Question: which of 14 films that contain aluminium has an ionisation energy of 5.570 eV, within 0.100 eV? Method: PBEsol in VASP 6.6.1, one candidate per run. Earlier calculations give the band gap of each candidate. They are listed below.

```
candidate	crystal structure	film	band gap (eV)
Sc4AlN5(100)	I4/m	10.4 Å	0.5
AlIn3N4(11-20)	P3m1	6.9 Å	0.8
Al6As5P(010)	Cm	6.0 Å	0.3
Al2PN(11-20)	P3m1	6.9 Å	1.5
Al5AsP4(100)	I-4	4.4 Å	0.2
MgAlGaO4(11-20)	R3m	6.3 Å	2.6
YAlN2(11-20)	R-3m	9.6 Å	1.4
Al2O3(100)	C2/m	17.2 Å	4.3
Sc2AlInN4(11-20)	R-3m	7.9 Å	0.7
Al2InAs3(11-20)	P3m1	6.2 Å	0.3
Al2Ga3P5(11-20)	R3m	5.8 Å	0.4
Al5SbAs3P(010)	Cm	4.1 Å	1.8
AlIn2AsP2(010)	Cm	10.3 Å	1.0
MgAlInO4(11-20)	R3m	8.2 Å	1.9
```

Earlier results for films that contain aluminium show that a larger band gap mostly goes with a higher ionisation energy. This guides the choice of candidates.

1. Starting with Al2PN(11-20) gives 5.301 eV.
2. The result is below the target. The next candidate should have a larger band gap. Al5SbAs3P(010), at 1.8 eV, gives 5.618 eV.

The search ends with this crystal, after two runs. Its result is within the tolerance.